For Na6BiP (R-3m), the question is which biaxial strain in the (0001) plane gives a volume per atom of 26.306 Å³ within 0.080 Å³. Each run is a SevenNet-0 calculation in SevenNet. Calculations are available only at 0, +1.2, +2.4 and +3.6 %.

The search begins at 0 % with a result of 25.334 Å³. The current result is too low, and stretching a crystal usually gives it more volume. The search therefore moves to +1.2 %. This gives 25.832 Å³. A linear estimate through the last two points gives about +2.3 %, so the next run is at +2.4 %. It yields 26.343 Å³. This is within the tolerance of the target, and the search ends after three runs.